# A crystal with a prescribed band gap from among crystals that contain selenium

Which of 16 crystals that contain selenium reaches a band gap of 1.27 eV, within 0.09 eV? To answer this, I computed the band gap of one candidate at a time with LDA in GPAW. For the geometries, I used structures relaxed beforehand with a different method, HSE06+D3. The following table lists the mean atomic mass, already known for every candidate.

```
candidate,mean atomic mass (u)
Zr3SeS5 (R3),57.0
GaSe (R-3m),74.3
InSe (R3m),96.9
ZrSn3Se8 (P-3m1),89.9
GeSe2 (P2_1/c),76.9
Se2C (P4_2/mnm),56.7
H4SeCN2 (Pmc2_1),15.4
Bi4Sb2Se3 (P-3m1),146.3
Bi2TeSe2 (R-3m),140.7
MgAsSe3 (R-3),67.2
GaSe (P-6m2),74.3
GaSe (R3m),74.3
Ga8Se5S3 (P3m1),65.6
Bi6Te3Se4S2 (Cm),134.4
Bi6Te3Se2S4 (Cm),128.2
Al2Se5 (C2/m),64.1
```

Earlier results for crystals that contain selenium show that those with a higher mean atomic mass mostly have a smaller band gap. I used this trend to guide the choice of candidates. I began with GaSe (R-3m) and found a band gap of 0.66 eV. The result lies below the target, which calls for a lower mean atomic mass. I took Se2C, at 56.7 u, and its calculation gave 2.51 eV. A straight line through the last two results puts the target at a mean atomic mass of about 68.5 u. Of the remaining candidates, MgAsSe3 comes closest, at 67.2 u, and it gave 1.33 eV. This agrees with 1.27 eV within the tolerance, so no further candidates needed to be examined.